Candidates among crystals that contain phosphorus for a set effective electron mass

GLLB-SC calculations in GPAW 26.7.0 are run on 9 crystals that contain phosphorus, one at a time, until one shows an effective electron mass of 0.34 mₑ within 0.03 mₑ. The crystal structures had been relaxed with PBE before these calculations. Known minimum direct gaps from earlier calculations, one per candidate:

\begin{tabular}{lr}
\hline
candidate & minimum direct gap (eV) \\
\hline
GaPSe4 (I-4) & 3.13 \\
Ga4SbAsP2 (Pmm2) & 0.62 \\
MgGeP2 (I-42d) & 2.61 \\
AlP (zinc blende) & 4.61 \\
Al4AsP3 (Amm2) & 2.54 \\
BaSrMg4P4 (P-3m1) & 2.99 \\
Cd4PTe2Br (Pmm2) & 0.94 \\
Li3PS4 (I-42m) & 4.92 \\
AlIn2P3 (P3m1) & 2.10 \\
\hline
\end{tabular}

In earlier results on crystals that contain phosphorus, the effective electron mass was mostly larger for those with a larger minimum direct gap. This trend guides the choice.

1. The first candidate is BaSrMg4P4, with an effective electron mass of 0.55 mₑ.
2. The value is too high. Moving to a smaller minimum direct gap, we take AlIn2P3, whose minimum direct gap is 2.10 eV, and obtain 0.13 mₑ.
3. A linear estimate from the last two results places the target near a minimum direct gap of 2.54 eV. The closest candidate left is Al4AsP3, at 2.54 eV, which yields 0.32 mₑ.

With this result, the crystal fits the target of 0.34 mₑ, and no further candidates are needed. The search took three runs.